The maximum zone-centre phonon frequency without LO shift of CdSe (zinc blende) is to be brought to 183 cm⁻¹ (tolerance 1 cm⁻¹) by varying the biaxial strain in the (110) plane. Each run uses LDA in CP2K. The calculations can be done at -3, -2, -1 and 0 % and at no other settings.

Run 1, at 0 %, gives 177 cm⁻¹. The starting setting was the end of the available range, and its value was too low. The search can move in one direction only. Next: -2 %, giving 183 cm⁻¹. The target was 183 cm⁻¹, and this result is within tolerance. Done.